The minimum direct gap of NaZnHBr2 (Pmmm) as a function of the pressure

The question is at which pressure the minimum direct gap of NaZnHBr2 (Pmmm) reaches 2.220 eV, within 0.010 eV. Calculations with PBEsol in VASP provide the answer. Only the settings 0, 5, 10 and 15 GPa can be examined, as the runs are restricted to these values.

The first calculation, at 5 GPa, gives 2.301 eV. This is too high, and a single run does not show in which direction to move, so a second calculation is made at 10 GPa. It gives 2.252 eV.

From the last two runs, a linear estimate puts the target at roughly 13.3 GPa. The closest setting that can be used is 15 GPa, where the value is 2.199 eV. The neighbouring settings 10 GPa and 15 GPa enclose the target of 2.220 eV, yet both results miss it by more than the tolerance. The best available choice is therefore 15 GPa, which gives 2.199 eV. A straight line between the two results meets the target near 13.0 GPa.